**Which of the films that contain titanium has the ionisation energy I was after**

Which of 11 films that contain titanium has an ionisation energy of 4.11 eV, within 0.10 eV? I worked through them one at a time with PBEsol calculations in Quantum ESPRESSO.

Earlier calculations give the band gap of each candidate, listed in the table below.

```
candidate       crystal structure    film  band gap (eV)
MgTiO3(11-20)                 R-3   5.1 Å          3.236
Ti2InN3(10-10)              P-3m1   5.3 Å          0.871
Ti3Zn2O8(0001)               R-3m   9.4 Å          2.504
TiSiO4(001)                  P2/c   8.9 Å          1.703
HfTiO4(100)                Pmn2_1   5.8 Å          4.236
TiO2(001)                    Pnma  13.5 Å          2.679
Ti2GeO6(001)                   C2   5.9 Å          3.399
TiGe2O6(001)                   C2   5.8 Å          2.368
TiZnO3(11-20)                 R-3   7.6 Å          2.986
Li2TiF6(001)             P4_2/mnm  17.8 Å          4.709
KTi2AlO6(110)                Amm2   6.4 Å          0.595
```

Earlier results for films that contain titanium suggest that the ionisation energy is mostly higher when the band gap is larger. That guided my choice.

First I calculated HfTiO4(100) and got 7.60 eV. Since the value is too high, the next choice is Ti2InN3(10-10), whose band gap is smaller at 0.871 eV. The result is 5.56 eV. This is too high, so a crystal with a smaller band gap is next: KTi2AlO6(110), with 0.595 eV. It gives 3.94 eV. Short answer: I didn't find one. Based on the results so far and the rule behind the search, the crystal should have a band gap between 0.595 eV and 0.871 eV, and I have no untried candidate in that range. For reference, the closest was KTi2AlO6(110) with 3.94 eV.